The search looks among 9 films with (010) faces for one with a band gap of 0.447 eV, to within 0.030 eV. Candidates are calculated one after the other with PBE+D4 in CP2K. The following values of mean nearest-neighbour distance come from earlier calculations on the candidates.

```
candidate      crystal structure                    film  mean nearest-neighbour distance (Å)
Cd2BiAs(010)                   –  8 Å, Bi at the surface                                2.738
Al2GaAs3(010)               Imm2                  18.1 Å                                2.448
TeSe(010)                      –  9 Å, Se at the surface                                2.637
Cd2SbAs(010)                   –  8 Å, Sb at the surface                                2.658
In3SbP2(010)                Imm2                  13.1 Å                                2.603
Cd2AsP(010)                    –   8 Å, P at the surface                                2.467
Te(010)                        –  9 Å, Te at the surface                                3.126
CdAs(010)                      –  8 Å, As at the surface                                2.574
TeS(010)                       –   9 Å, S at the surface                                2.534
```

For films with (010) faces, earlier results suggest that the band gap is mostly smaller where the mean nearest-neighbour distance is larger. The choice of candidates follows this trend.

1. The first candidate is Cd2AsP(010), with a band gap of 0.650 eV.
2. Too high, so CdAs(010) is tried next, with a larger mean nearest-neighbour distance of 2.574 Å. Its result is 0.646 eV.
3. That is too high, so a crystal with a larger mean nearest-neighbour distance comes next: Cd2SbAs(010), whose mean nearest-neighbour distance is 2.658 Å. It gives 0.472 eV.

With this result the target is met, and the search among the crystals is complete.